To find the biaxial strain in the (001) plane at which CuSn3O4 (P4mm) has a density of 6.056 g/cm³ (within 0.009 g/cm³), I ran r2SCAN+rVV10 calculations in VASP. The set of possible settings is fixed: 0, +1, +2 and +3 %.

The first run is at +1 % and gives 6.115 g/cm³. So far the value is too high. The next setting follows from the fact that stretching a crystal usually lowers its density, which points to +2 %. Its result is 6.062 g/cm³. That result is within the tolerance of the target, which ends the search.